Using r2SCAN in GPAW 26.7.0, we look for the pressure that brings the volume per atom of LaCuO2 (R-3m) to 17.545 Å³, with a tolerance of 0.100 Å³. The available settings are limited to 0, 4, 8 and 16 GPa.

Starting at 8 GPa, the result is 17.035 Å³. Our current value is too low, and pressure lowers the volume per atom. The search therefore moves to 0 GPa, which gives 18.170 Å³.

A linear estimate from the last two runs points to about 4.4 GPa. The nearest setting we can use is 4 GPa, and it gives 17.555 Å³. This is close enough to the target, and no further runs are needed.

All the runs from this section are collected in the following table, in the order in which they were done.

| pressure (GPa) | volume per atom (Å³) |
|---|---|
| 8 | 17.035 |
| 0 | 18.170 |
| 4 | 17.555 |